Finding the wanted density among crystals that contain selenium

Among 11 crystals that contain selenium, I look for one with a density of 5.547 g/cm³, within 0.100 g/cm³, calculating one candidate at a time with SevenNet-l3i5 in SevenNet 0.13.0.

Each candidate's mean atomic mass, already known beforehand, is in the table below.

| candidate | mean atomic mass (u) |
|---|---|
| Mg3Zn2Se2S3 (R3m) | 45.8 |
| SnPb5Se2S4 (C2/m) | 120.1 |
| LiAlCo4Se8 (F-43m) | 64.4 |
| Mg2SeS (P3m1) | 39.9 |
| GaHgSbSe (R3m) | 117.8 |
| GeSb2Te2Se2 (I-4m2) | 104.2 |
| ZnHg2Se2S (Cm) | 109.4 |
| TeSe3 (Im-3m) | 91.1 |
| MnFeSeS (R3m) | 55.5 |
| Ga2CdSe4 (spinel) | 81.1 |
| TaNbSe5 (I4mm) | 95.5 |

Among crystals that contain selenium, a higher mean atomic mass mostly goes with a higher density, according to earlier results. That guides which candidate I try.

I start with TeSe3, which gives 6.122 g/cm³.

The value is too high. Next is Ga2CdSe4, with a lower mean atomic mass of 81.1 u, and it gives 5.513 g/cm³.

It falls within the tolerance, so this crystal is the one, found after two runs.